Among 10 crystals that contain phosphorus, one is to be found whose Debye temperature equals 367.5 K within a tolerance of 9.0 K. The candidates are calculated one after another, with PBE in GPAW 26.7.0. The following values of the mean nearest-neighbour distance are available from earlier calculations.

```
candidate          mean nearest-neighbour distance (Å)
TaNbP2 (Pc)                                      2.536
Al2SbP (P-4m2)                                   2.493
Mg4PCl5 (P-62m)                                  2.507
InP (zinc blende)                                2.575
NaCaIn3P4 (P-43m)                                2.670
AlIn3P4 (P-43m)                                  2.470
LuScP2O8 (I-4m2)                                 1.676
Rb2Na2PBr (P4mm)                                 3.116
Al3As2P (Imm2)                                   2.421
Ga2AsP (R3m)                                     2.426
```

For crystals that contain phosphorus, earlier results indicate that the Debye temperature is mostly lower where the mean nearest-neighbour distance is larger. This trend is used in choosing the next candidate.

1. The first candidate is Mg4PCl5, and its Debye temperature is found to be 279.8 K.
2. Since the result falls short of the target, the next candidate should have a smaller mean nearest-neighbour distance. Al3As2P is chosen (2.421 Å), and 423.3 K is obtained.
3. As the result is too high, Al2SbP is taken next, its mean nearest-neighbour distance of 2.493 Å being larger. The calculation gives 368.4 K.

For Al2SbP, a value of 368.4 K is found, which meets the target. The search is therefore complete after three runs.